Which biaxial strain in the (001) plane gives CsTlF3 (Fm-3m) an in-plane stress of -2.398 GPa? The tolerance is 0.200 GPa. Runs with LDA in VASP 6.6.1 settle this. Each run must use one of the settings -2, -1, +1 and +2 %.

Starting at +1 % gives a value of 0.972 GPa.
The value so far is too high. It is known that more stretching needs more tensile stress. The next setting is chosen on the side this points to. That setting is -1 %. It gives -1.114 GPa.
A straight line through the last two runs reaches the target at about -2.2 %. The nearest available setting is -2 %. It gives -2.371 GPa.
This is close enough to the target. No further runs are needed.